Selecting from films with (11-20) faces that contain arsenic by ionisation energy

The aim is to find, among 9 films with (11-20) faces that contain arsenic, one with an ionisation energy of 5.99 eV, within 0.03 eV. Candidates are calculated one after another with PBE0@PBE in GPAW. Relaxation of the structures was done earlier, using PBE.

The band gap of each candidate is known from earlier calculations:

```
candidate           crystal structure                   film  band gap (eV)
AlInAs2(11-20)                    R3m                  8.4 Å          2.461
Ga3AlAs4(11-20)                  P3m1                  8.1 Å          2.680
AlGa2As2P(11-20)                 P3m1                  6.0 Å          1.689
Al8SbAs4P2N(11-20)                  –  8 Å, N at the surface          2.566
Al2SbAs(11-20)                    R3m                 10.6 Å          1.734
AlIn2AsP2(11-20)                 P3m1                  8.3 Å          2.691
Al3As2P(11-20)                   P3m1                  4.0 Å          3.471
Al2GaAsP2(11-20)                 P3m1                  3.9 Å          3.474
AgBiAsI(11-20)                   P3m1                  8.5 Å          1.700
```

Earlier results for films with (11-20) faces that contain arsenic show that those with a larger band gap mostly have a higher ionisation energy. This guides the choice of the next candidate. Al2SbAs(11-20) is calculated first. The result is 5.66 eV. The value lies below the target, so the next candidate needs a larger band gap. AlInAs2(11-20), with 2.461 eV, gives 5.86 eV. That is too low, so the next candidate has a larger band gap: Ga3AlAs4(11-20), with 2.680 eV. It gives 5.98 eV. Ga3AlAs4(11-20) gives 5.98 eV, which meets the target. The search needed three runs.